Searching point defects in crystals that contain aluminium for a target defect formation energy

We now ask which of 13 point defects in crystals that contain aluminium has a defect formation energy of 1.54 eV, within 0.20 eV, calculating the defect formation energy for one candidate at a time with MACE-MPA-0 in MACE. Each candidate's maximum shift of a host atom is already available from earlier calculations, and the table below sets these values out.

```json
[
  {"candidate": "GaAlAs2", "crystal structure": "R3m", "defect": "As vacancy (next to 1 Al and 3 Ga), cell of 63 atoms", "max. shift of a host atom (Å)": 0.426},
  {"candidate": "AlGaIn2P4", "crystal structure": "Pmm2", "defect": "In-on-Ga antisite, cell of 32 atoms", "max. shift of a host atom (Å)": 0.140},
  {"candidate": "Zn2Al5", "crystal structure": "C2/m", "defect": "Zn-on-Al antisite (next to 10 Al and 2 Zn), cell of 35 atoms", "max. shift of a host atom (Å)": 0.016},
  {"candidate": "Al2CS", "crystal structure": "R-3m", "defect": "C vacancy, cell of 27 atoms", "max. shift of a host atom (Å)": 0.150},
  {"candidate": "GaAlN2", "crystal structure": "P-4m2", "defect": "Li interstitial, cell of 33 atoms", "max. shift of a host atom (Å)": 0.099},
  {"candidate": "Al7GaN8", "crystal structure": "Pmm2", "defect": "H interstitial, cell of 33 atoms", "max. shift of a host atom (Å)": 0.199},
  {"candidate": "AlGa2P3", "crystal structure": "P3m1", "defect": "Ga interstitial, cell of 37 atoms", "max. shift of a host atom (Å)": 0.116},
  {"candidate": "ScAl3O6", "crystal structure": "R3", "defect": "Sc-on-Al antisite (site 1 of 3), cell of 40 atoms", "max. shift of a host atom (Å)": 0.148},
  {"candidate": "Sc3AlN", "crystal structure": "Pm-3m", "defect": "Al-on-N antisite, cell of 40 atoms", "max. shift of a host atom (Å)": 0.179},
  {"candidate": "AlGaIn2As4", "crystal structure": "P3m1", "defect": "In vacancy (site 2 of 2), cell of 31 atoms", "max. shift of a host atom (Å)": 0.410},
  {"candidate": "AlGa2In2As5", "crystal structure": "R3m", "defect": "As-on-Ga antisite (site 2 of 2), cell of 40 atoms", "max. shift of a host atom (Å)": 0.083},
  {"candidate": "Al2InP3", "crystal structure": "Imm2", "defect": "P vacancy (next to 2 Al and 2 In), cell of 29 atoms", "max. shift of a host atom (Å)": 0.543},
  {"candidate": "Al2GaInN4", "crystal structure": "Pm", "defect": "In vacancy, cell of 31 atoms", "max. shift of a host atom (Å)": 0.238}
]
```

Within point defects in crystals that contain aluminium, earlier results show that a higher defect formation energy is mostly found together with a larger maximum shift of a host atom, and we let this guide the choice.

The first candidate is the Al-on-N antisite in Sc3AlN, and the calculation gives a defect formation energy of 9.33 eV. This is too high, so a crystal with a smaller maximum shift of a host atom is chosen next: the Zn-on-Al antisite in Zn2Al5, with a maximum shift of a host atom of 0.016 Å. It gives 0.12 eV. By a linear estimate from the last two results, the target should lie at a maximum shift of a host atom of about 0.041 Å. The candidate left that comes nearest is the As-on-Ga antisite in AlGa2In2As5, with 0.083 Å, and its result is 1.59 eV. Since this is within the tolerance of the target, this crystal is the one we were looking for.